Our aim was to find a candidate among 9 crystals that contain potassium with a minimum direct gap within 0.100 eV of 3.626 eV. The calculations were done one crystal at a time in GPAW with r2SCAN+D3(BJ).

We start from the volumes per atom of the candidates, which were calculated before:

| candidate | structure | volume per atom (Å³) |
|---|---|---|
| K3Bi | Fm-3m | 38.25 |
| K2SrH2Br2 | P4/mmm | 31.33 |
| K2S | antifluorite | 32.68 |
| KMgF3 | cubic perovskite | 12.46 |
| K2NaAsCl6 | Fm-3m | 26.62 |
| K2CdH2Br2 | P4/mmm | 24.83 |
| KGeI3 | cubic perovskite | 40.36 |
| CsKS | P4/nmm | 35.09 |
| K2SnI4BrCl | I4mm | 37.62 |

Earlier results for crystals that contain potassium show that those with a larger volume per atom mostly have a smaller minimum direct gap. We used this to guide which candidate to try.

We started with K2S, which gives 3.072 eV. The result is too low. K2SrH2Br2, with a volume per atom of 31.33 Å³, is a candidate with a smaller volume per atom, and it gives 3.422 eV. This is lower than we want, so we went to K2NaAsCl6, whose volume per atom of 26.62 Å³ is smaller. We get 3.573 eV. That is close enough, so this is the one.